### Target maximum zone-centre phonon frequency without LO shift for Ga2SeS (P6_3mc): search over the strain along [1-100] under uniaxial stress

At which strain along [1-100] under uniaxial stress does the maximum zone-centre phonon frequency without LO shift of Ga2SeS (P6_3mc) reach 329 cm⁻¹, within 1 cm⁻¹? We answer this with PBE+D3(BJ) calculations in VASP. The choice of setting is limited to -2, -1, 0, +1 and +2 %.

First run: 0 %, giving 335 cm⁻¹. Too high. A second run at +1 % is needed to see the trend. It gives 332 cm⁻¹.

Drawing a straight line through the last two results gives about +2.0 %. At +2 %, the nearest setting, the result is 329 cm⁻¹. That is close enough to 329 cm⁻¹. No further runs are needed.